The question here is at which biaxial strain in the (100) plane the minimum direct gap of HfSiO4 (Cmmm) reaches 3.619 eV, within 0.008 eV, and we answer it with G0W0@PBE calculations in VASP. Structure relaxation was done separately with PBE before the calculations shown here. Only the settings -2.4, -1.2, 0, +1.2 and +2.4 % are available for runs, so the search is limited to these.

Starting from +1.2 %, the result is 3.698 eV. This is too high, and a single run does not tell us which way to go, so a second run is made at +2.4 %. It gives 3.720 eV. Drawing a straight line through the last two results puts the target near -3.1 %, so we run at -2.4 %, the closest setting available, and get 3.564 eV. The linear estimate from the last two runs is about -0.7 %. The closest setting we can use is -1.2 %, which yields 3.619 eV. This meets the tolerance, and the search is finished.